Which of the 14 crystals of space group Cmmm reaches a volume per atom of 9.55 Å³, within 0.50 Å³? To answer this, MACE-MPA-0 calculations in MACE 0.3.16 are run for one candidate at a time.

Already known for all candidates, the mean atomic mass is listed below.

| candidate | mean atomic mass (u) |
|---|---|
| YTaO4 | 55.6 |
| SiGe2SnO8 | 35.0 |
| TaNbAl2O8 | 38.0 |
| Al3Ni | 34.9 |
| W2SeO9 | 49.2 |
| TaNb | 136.9 |
| WSiGe | 94.9 |
| FeNi2Pt | 92.1 |
| Ge3Sn | 84.1 |
| TiSi2SnO8 | 29.2 |
| AlCuH4 | 15.8 |
| LaGaInPd | 107.5 |
| FeSbS4 | 51.0 |
| W3Mo | 161.9 |

Earlier results for crystals of space group Cmmm show that those with a higher mean atomic mass mostly have a larger volume per atom, and this guides the choice.

The search opens with FeSbS4, which gives 20.40 Å³.

With the result too high, AlCuH4 is chosen for its lower mean atomic mass of 15.8 u. It yields 8.41 Å³.

According to a straight line through the last two points, a mean atomic mass of about 19.1 u should meet the target. The closest remaining choice, TiSi2SnO8 at 29.2 u, gives 9.68 Å³.

With this result, the crystal sought has been found.